Among 9 crystals that contain rubidium, we look for one with a refractive index of 1.46, to within 0.01. Each candidate is calculated in turn with r2SCAN+D4, using the unnamed plane-wave code. Before choosing, we list the band gap of each candidate, which earlier calculations have already provided.

```
candidate	band gap (eV)
Rb4Br3Cl (Im-3m)	5.04
RbCdF3 (cubic perovskite)	3.96
Rb2IBrO6 (R3m)	3.75
RbMgF3 (cubic perovskite)	8.36
RbBrO3 (R3m)	4.34
RbCl (rock salt)	5.59
RbZnF3 (cubic perovskite)	4.68
RbAsF6 (R-3)	6.69
RbPF6 (R-3)	8.66
```

In earlier results for crystals that contain rubidium, the band gap and the refractive index mostly move in opposite directions: a larger band gap tends to come with a lower refractive index. This informs which candidate we take.

For RbBrO3, the first candidate, the refractive index is 1.67. Too high. The next candidate, RbMgF3, has a larger band gap of 8.36 eV and gives 1.47. So this is the crystal in question, and no further candidates need to be checked.